## Finding a crystal with a set longitudinal speed of sound among crystals that contain cadmium

The question is which of 9 crystals that contain cadmium has a longitudinal speed of sound of 4.871 km/s, within 0.070 km/s. The longitudinal speed of sound is calculated with PBEsol in GPAW, one candidate at a time.

Earlier calculations give the volume per atom for every candidate. The table lists them.

```
candidate           structure  volume per atom (Å³)
NaAlCd2Te4              I-42m                33.778
Zn3CdO4                  Amm2                13.352
Ca2MgCd3Sb4                Cm                27.674
Zn2Cd2Te3Se              P3m1                29.336
Zn3CdS4                  P3m1                20.489
NaCdF3       cubic perovskite                16.467
MgCdHgTe3                P3m1                33.885
ZnCdSn2As4                I-4                26.403
Mg3CdTe4                P-43m                33.442
```

Among crystals that contain cadmium, a larger volume per atom mostly goes with a lower longitudinal speed of sound. Earlier results show this. The search uses it as a guide. The first calculation is for Zn2Cd2Te3Se. The result is 3.473 km/s. Since the value is too low, NaCdF3 follows. Its volume per atom of 16.467 Å³ is smaller. The calculation gives 4.783 km/s. Linear estimate: volume per atom of about 15.603 Å³. Nearest remaining candidate: Zn3CdO4, at 13.352 Å³. Result: 5.188 km/s. Outcome: no crystal found. Range expected for the volume per atom: 13.352 Å³ to 16.467 Å³. This range follows from the results so far and the search rule. No untried candidate lies within it. Closest result: 4.783 km/s, obtained for NaCdF3. Runs made in total: three runs.